The question is at which strain along [001] under uniaxial stress the transverse strain of W3MoO12 (P4) reaches 0.16 %, within 0.04 %. Calculations with PBEsol in VASP answer it. Calculations are available only at -2, -1, +1 and +2 %.

A first calculation at +1 % yields -0.18 %.
At this point the value is too low. The relevant fact is that a crystal that is stretched in one direction usually shrinks across it. This points to -2 % as the next setting. The run gives 0.39 %.
A linear estimate from the last two runs puts the target near -0.8 %. The closest setting that can be used is -1 %. The run there gives 0.19 %.
That meets the target of 0.16 %. No further runs are needed.

The following table collects every run described so far. The rows follow the order of the calculations.

\begin{tabular}{lr}
\hline
strain (\%) & transverse strain (\%) \\
\hline
1 & -0.18 \\
-2 & 0.39 \\
-1 & 0.19 \\
\hline
\end{tabular}